We want to find the biaxial strain in the (0001) plane at which RuMo (WC type) has a density of 11.32 g/cm³, to within 0.02 g/cm³, using PBEsol in VASP. Because runs can only be done at -0.8, 0, +0.8 and +1.6 %, the question has to be settled at one of these settings.

The first run, at -0.8 %, gives 11.56 g/cm³. Our current value is too high. Physics points the way here: stretching a crystal usually lowers its density. Following that, we moved to 0 % and obtained 11.43 g/cm³. A linear estimate based on the last two runs suggests about +0.68 %, so the next run is at +0.8 %, which comes out at 11.31 g/cm³. The result is within the tolerance, which completes the search after three runs.

Below, each run mentioned in the text appears once, in the same order as it was made.

```
strain (%)  density (g/cm³)
-0.8                  11.56
0                     11.43
0.8                   11.31
```